# Setting the lattice parameter a of CuSbS2 (Pnma) through adjustment of the share of Cu replaced by Ag

The aim is to find the share of Cu replaced by Ag at which the lattice parameter a of CuSbS2 (Pnma) reaches 6.1951 Å, to within 0.0100 Å. This is answered with r2SCAN calculations in VASP. The available runs are restricted to 0, 25, 50, 75 and 100 %.

The first run, at 0 %, gives 6.0791 Å. The first run was made at one end of the range of settings, and its value came out too low. Only settings on one side of it therefore remain, so 50 % was run next, giving 6.1976 Å. The result is within tolerance, which concludes the search. Interpolation between the results puts the setting for exactly 6.1951 Å at approximately 48.9 %.